Among 13 crystals that contain ruthenium, which one reaches a longitudinal speed of sound of 5.224 km/s, within 0.090 km/s? Candidates are calculated one by one with PBEsol in the unnamed code. For each candidate, the mean nearest-neighbour distance is available from earlier calculations:

```
candidate           mean nearest-neighbour distance (Å)
Ba2TiRuO6 (P4/mmm)                               2.1372
RuC2 (Pmmn)                                      1.6858
RuP2 (Pnnm)                                      2.2708
Sr2ScRuO6 (Fm-3m)                                2.1145
Rh3Ru (Cu3Au type)                               2.6697
TiTaAl2Ru4 (R-3m)                                2.6110
TaAl2Ru (I4/mmm)                                 2.7415
PtRu5 (R32)                                      2.6487
Ti2RuSi2 (P4/mbm)                                2.4444
NiRu5 (P-6m2)                                    2.5804
CaRu4Sn6 (I-42m)                                 2.6500
Al4NiIr2Ru (Pmmm)                                2.5478
Al2CuRu3 (P4/mmm)                                2.5586
```

The choice is guided by a trend seen in earlier results for crystals that contain ruthenium: a larger mean nearest-neighbour distance mostly goes with a lower longitudinal speed of sound.

I began with Ti2RuSi2 and got a longitudinal speed of sound of 7.478 km/s.

That is too high, so a crystal with a larger mean nearest-neighbour distance comes next: TaAl2Ru, whose mean nearest-neighbour distance is 2.7415 Å. It gives 5.232 km/s.

It falls within the tolerance, so the crystal has been found.